**Finding the pressure that gives LaYGa4Pt4 (P4mm) the wanted change in volume per atom**

This entry tracks the search for the pressure that brings the change in volume per atom of LaYGa4Pt4 (P4mm) to −2.62 %, within 0.30 %, using r2SCAN calculations in the unnamed code. Keep in mind that results exist only at 4, 8, 12 and 16 GPa.

The first run, at 16 GPa, gives −9.08 %. At the end of the range, the first run gave a value that is too low. That leaves settings on one side only. Next is 8 GPa, which gives −5.18 %. A linear estimate from the last two runs points to about 2.7 GPa. We use 4 GPa, the closest setting available, and get −2.82 %. This lands within the tolerance around the target of −2.62 %, so no further runs are needed.